To find the share of Mg replaced by Zn giving Mg3Si2GeP6 (P31m) a mean nearest-neighbour distance of 2.2764 Å (tolerance 0.0010 Å), a series of SevenNet-l3i5 calculations was run in SevenNet. Runs are limited to 0, 33.3, 66.7 and 100 %.

Run 1 at 66.7 % gives 2.2893 Å.

The value lies above the target. To fix the direction, a further run at 100 % is made. It gives 2.2768 Å.

The result is within the tolerance, so no further runs are needed. Total: two runs.